The task is to find, among 14 crystals that contain cadmium, one whose shear modulus is 35.45 GPa to within 0.60 GPa. Each candidate is calculated in turn with Stillinger-Weber in LAMMPS.

Before the search, we gather the mean nearest-neighbour distance of each candidate from earlier calculations into a table.

```
candidate            mean nearest-neighbour distance (Å)
Cd6TeSe3S2 (P2)                                    2.676
Zn4Cd2Se3S3 (Cm)                                   2.419
Cd5HgTe6 (P31m)                                    2.802
CdHg4Se5 (Imm2)                                    2.629
ZnCdHgS3 (Imm2)                                    2.442
Cd3HgTe2Se2 (Pm)                                   2.670
Zn3Cd2Te2S3 (R3m)                                  2.464
ZnCd8Hg3Se10S2 (P1)                                2.561
CdHg2S3 (C222)                                     2.531
Cd5Te4Se (Imm2)                                    2.732
Zn2Cd2TeSeS2 (Fmm2)                                2.478
Zn3CdTe2Se2 (Cmm2)                                 2.545
Zn3CdHg2S6 (P1)                                    2.394
ZnCdHgTe3 (P1)                                     2.700
```

Since earlier results for crystals that contain cadmium show the shear modulus mostly falling as the mean nearest-neighbour distance rises, we choose candidates with this in mind.

A calculation for Cd5Te4Se comes first and yields 21.51 GPa. This is too low, so we turn to a crystal with a smaller mean nearest-neighbour distance: Zn4Cd2Se3S3, with 2.419 Å. It gives 35.13 GPa. Since this crystal meets the target, the search is finished after two runs.